CdPb3Se4 (C2/m): finding the right biaxial strain in the (100) plane for a target density

So for CdPb3Se4 (C2/m), we're looking for the biaxial strain in the (100) plane where the density comes out at 7.946 g/cm³, within 0.020 g/cm³. The runs are rSCAN, done in VASP. We can't pick any setting we like. We can run at -1.5, 0, +1.5 and +3 %, and only there.

We start at 0 %. That gives 7.879 g/cm³. Our value is too low. Because stretching a crystal usually lowers its density, the next step is -1.5 %. It gives 7.992 g/cm³. No setting hits the target. 7.946 g/cm³ falls between the results of -1.5 % and 0 %, which are neighbours. Both miss the tolerance. -1.5 % comes closest, at 7.992 g/cm³. Drawing a line between them, we would hit the target near -0.9 %.